**Finding the pressure that gives CsPt2Se3 (R-3m) a target minimum direct gap**

This search asks at which pressure the minimum direct gap of CsPt2Se3 (R-3m) reaches 0.96 eV, within 0.01 eV. PBE calculations in VASP 6.6.1 answer it. Runs exist only at the following settings: 0, 2, 4 and 6 GPa.

A first run at 0 GPa returns 1.03 eV. A value that is too high at the outermost setting leaves only one direction open. The search therefore tries 2 GPa next and obtains 0.96 eV. This value falls within the tolerance of the target, so the search ends here after two runs.